**Matching a wanted effective hole mass within crystals of four elements**

Which of 12 crystals of four elements has an effective hole mass of 2.5 mₑ, within 0.1 mₑ? The effective hole mass is computed one candidate at a time with LDA in VASP 6.6.1. The structures were relaxed with PBE beforehand.

Here are the candidates with their band gap, taken from earlier calculations:

```
candidate             band gap (eV)
Ta2SbAsO8 (Pnn2)                2.8
MgHfAl2O6 (R32)                 3.6
Na4MgTe2Cl2 (I4/mmm)            0.6
AlGa3In2N6 (C2/m)               0.5
ZrHfTi2O8 (Cmm2)                2.2
CsCdI2Cl (Pmmm)                 1.4
AlGaWO6 (P-42_1m)               1.2
Al2CuAgSe4 (I-4)                0.7
CaHfAl2O6 (R32)                 3.7
Ge2CSO (Cc)                     1.4
Sb2AsPO10 (C2)                  2.1
ZrHfSn2O8 (Cmm2)                2.4
```

The choice uses a trend from earlier results for crystals of four elements: where the band gap is larger, the effective hole mass is mostly larger too. Starting with AlGaWO6: 1.7 mₑ. As the value fell short of the target, ZrHfTi2O8, whose band gap is larger at 2.2 eV, was calculated next and gave 2.5 mₑ. This crystal fits, so the search stops.